**Selection from films with (010) faces by ionisation energy**

Among 13 films with (010) faces, an ionisation energy of 4.530 eV (tolerance 0.090 eV) is sought. Each candidate is calculated in turn with PBE using GPAW 26.7.0. Structure relaxation was done separately, with PBEsol, before these calculations. Previously calculated band gap for each candidate:

| candidate | crystal structure | film | band gap (eV) |
|---|---|---|---|
| Hf2In2O7(010) | C2/m | 9.0 Å | 2.78 |
| Li2AgCl3(010) | Immm | 5.2 Å | 3.14 |
| AlBN2(010) | Pmc2_1 | 10.0 Å | 2.11 |
| PbF2(010) | Pnma | 7.7 Å | 4.36 |
| GaAlAs2(010) | Cm | 8.0 Å | 1.09 |
| CdBiBrO2(010) | P2_1/m | 8.4 Å | 2.88 |
| PdPtSe4(010) | P2_1/c | 11.8 Å | 0.17 |
| Ga2InP3(010) | Imm2 | 11.8 Å | 0.93 |
| BaH2(010) | Pnma | 6.2 Å | 2.58 |
| Mg2SnO4(010) | Pbam | 14.7 Å | 2.96 |
| ZnSiS3(010) | Cc | 16.7 Å | 1.71 |
| TeO2(010) | P2_12_12_1 | 4.9 Å | 2.90 |
| GaCuSeS(010) | Cc | 7.7 Å | 1.32 |

In earlier results for films with (010) faces, the ionisation energy is mostly higher when the band gap is larger. This is used to choose the next candidate.

1. For Li2AgCl3(010), the first candidate, the ionisation energy comes out as 5.782 eV.
2. Too high. The next choice is ZnSiS3(010), whose band gap is smaller at 1.71 eV. It yields 5.828 eV.
3. The result for ZnSiS3(010) lies further from the target, although the band gap suggested otherwise. The search continues with this in mind. Since the value is above the target, a candidate with a smaller band gap follows: PdPtSe4(010), at 0.17 eV. Result: 4.547 eV.

This is the crystal sought, and the search ends.